The goal here is to find, among 13 crystals of three elements, one with a mean nearest-neighbour distance of 2.85 Å, within 0.04 Å. Candidates were calculated one after another with rev-vdW-DF2 in Quantum ESPRESSO 7.5.

The mean atomic mass of every candidate is already known and is listed below.

| candidate | mean atomic mass (u) |
|---|---|
| NiPtS2 (R3m) | 79.47 |
| MgCuS2 (P4mm) | 37.99 |
| SnPbSe2 (P4mm) | 120.96 |
| PbBrF (P4/nmm) | 102.03 |
| Ga3In5Se8 (P3m1) | 88.44 |
| Zr3HfS8 (C2/m) | 59.05 |
| NbReS4 (P-6m2) | 67.89 |
| CdGeS2 (I4/mcm) | 62.29 |
| Si4GeC3 (R3m) | 27.63 |
| ZrSn2Se6 (C2/m) | 89.16 |
| Bi4SeS (P3m1) | 157.83 |
| BaGeF4 (P4/nmm) | 47.66 |
| GaBN2 (P-6m2) | 27.14 |

The choice is guided by earlier results for crystals of three elements. In these, crystals with a higher mean atomic mass mostly also have a larger mean nearest-neighbour distance.

A first calculation for ZrSn2Se6 yields a mean nearest-neighbour distance of 2.72 Å.

The value falls short, which points to a crystal with a higher mean atomic mass. Next is PbBrF (102.03 u), giving 2.77 Å.

A straight line through the last two results puts the target at a mean atomic mass of about 122.62 u. Of the crystals left, SnPbSe2 comes nearest (120.96 u), and it gives 2.92 Å.

The search ends without a crystal to report. Its rule and the results so far say the mean atomic mass should lie between 102.03 u and 120.96 u, yet every candidate left untried falls outside that range. The nearest result was 2.92 Å, for SnPbSe2. The target had been 2.85 Å, and three runs were made in total.